Strain along [0001] under uniaxial stress as a handle on the volume per atom of Ga2TeSe (P-3m1)

Which strain along [0001] under uniaxial stress gives Ga2TeSe (P-3m1) a volume per atom of 27.505 Å³, within 0.030 Å³? Calculations with PBE+D3(BJ) in SIESTA will tell us. Before guessing, remember that the setting can only be -3.6, -2.4, -1.2 and 0 %, because those are the runs we are able to do.

The first run, at 0 %, gives 27.768 Å³. So far the result is too high. We know that stretching a crystal usually gives it more volume. That points us to -2.4 %, which comes out at 27.303 Å³. From a linear estimate based on the last two runs, the target should be near -1.4 %, so the next run is at -1.2 %, the nearest available, giving 27.507 Å³. That is within the tolerance, so we stop.